## Crystals of space group I-42m that contain tellurium screened by elastic constant C44

The question was which of 8 crystals of space group I-42m that contain tellurium had an elastic constant C44 of 30.2 GPa, within 0.9 GPa. It was answered by PBEsol calculations in VASP, one candidate after another.

Values of the formation energy were available from earlier calculations for all candidates. They are collected in the table below.

| candidate | formation energy (eV/atom) |
|---|---|
| CdAg2SnTe4 | -0.1558 |
| AlCd2AuTe4 | -0.3020 |
| AlCd2AgTe4 | -0.3358 |
| In4GeP2Te | -0.1232 |
| Li2HgSiTe4 | -0.4170 |
| Cs2HgSnTe4 | -0.5736 |
| Zn2AlAuTe4 | -0.3166 |
| AlCd2CuTe4 | -0.3237 |

Candidates were chosen using a trend seen in earlier results for crystals of space group I-42m that contain tellurium, where a higher formation energy mostly came with a higher elastic constant C44. The first calculation, for Cs2HgSnTe4, gave an elastic constant C44 of 5.2 GPa. Since the value was too low, CdAg2SnTe4 was calculated next, as its formation energy of -0.1558 eV/atom was higher. The result was 18.8 GPa. This was too low, so a crystal with a higher formation energy came next: In4GeP2Te, with a formation energy of -0.1232 eV/atom. It gave 30.8 GPa. This crystal met the target of 30.2 GPa and was therefore the one sought.